**Effect of biaxial strain in its plane on the minimum direct gap of ZrTiSeS3O2 (single layer)**

This section determines, by PBEsol calculations in GPAW, the biaxial strain in its plane for which the minimum direct gap of ZrTiSeS3O2 (single layer) is 1.07 eV, within 0.02 eV. Runs are restricted to the settings 0, +1, +2 and +4 %.

The first run, at 0 %, gives 0.61 eV. The value from the first run was too low, and that run already used an extreme setting. So the search can only go one way. +1 % comes next and gives 0.73 eV. The straight line through the two most recent points crosses the target at about +3.8 %. A run at +4 %, the nearest available setting, gives 1.06 eV. This result lies within the tolerance, and the search ended.